We search 13 crystals of space group P-3m1 for one with a transverse speed of sound of 1.822 km/s, allowing 0.200 km/s either way. Each candidate is calculated on its own, with PET-OMAD-S in UPET 0.3.1.

Before we start, it helps to look at the mean nearest-neighbour distance of each candidate. These values come from earlier calculations:

```
candidate  mean nearest-neighbour distance (Å)
CsRb2I3                                 3.7866
Lu2ScIn9                                3.1599
TaMoC2                                  2.2148
Ti2VCN2                                 2.0859
Ti2Nb4C3                                2.1496
ZrNb2MoN4                               2.2073
NbSnC2                                  2.1220
Si3Ge                                   2.3659
Ta2Nb4C3                                2.1797
Lu2ScZn9                                2.8452
SrAl2Si2                                2.6428
VMoC2                                   2.1177
Y3Mg2Tl                                 3.1855
```

Earlier results tell us something useful about crystals of space group P-3m1: when the mean nearest-neighbour distance is larger, the transverse speed of sound is mostly lower. This guides which candidate we pick. The first candidate is NbSnC2, which gives 3.001 km/s. We are above the target, which points to a larger mean nearest-neighbour distance. The next candidate is SrAl2Si2, with a mean nearest-neighbour distance of 2.6428 Å, and it gives 3.443 km/s. Here the rule of thumb fails, since SrAl2Si2 gives a value further from the target. The mean nearest-neighbour distance is not all that matters, so we keep searching. To bring the value down, we go to a crystal with a larger mean nearest-neighbour distance: Y3Mg2Tl, at 3.1855 Å. This gives 1.918 km/s. So this is the crystal we were looking for, and the search stops here after three runs.